Among 11 crystals that contain antimony, one with a minimum direct gap of 0.192 eV, within 0.030 eV, is sought. Each candidate gets a separate PBEsol calculation in the unnamed plane-wave code.

Earlier calculations give the formation energy of each candidate:

```
candidate	structure	formation energy (eV/atom)
RbGaSbH	P3m1	-0.324
La2TaSbO8	Cm	-2.843
Al3SbAsP	P3m1	-0.323
BaSrCa2Sb2O	I4mm	-1.703
ZnCdSb2O7	Imma	-1.364
Al3In3Sb5As	Pmm2	-0.111
Al4GeSb2Se	I-42m	-0.194
AlGaInSb2P	C222_1	-0.162
Mg3Sb2	P-3m1	-0.380
Al5Sb3P2	R3m	-0.225
Al6Sb2AsP3	P3m1	-0.337
```

For crystals that contain antimony, earlier results show formation energy and minimum direct gap mostly moving in opposite directions. A higher formation energy therefore points to a smaller minimum direct gap. First calculated is Al3SbAsP: 0.644 eV. A higher formation energy should lower the result, so AlGaInSb2P (−0.162 eV/atom) follows and gives 0.173 eV. That matches the target of 0.192 eV, so this is the crystal sought. The search ends after two runs.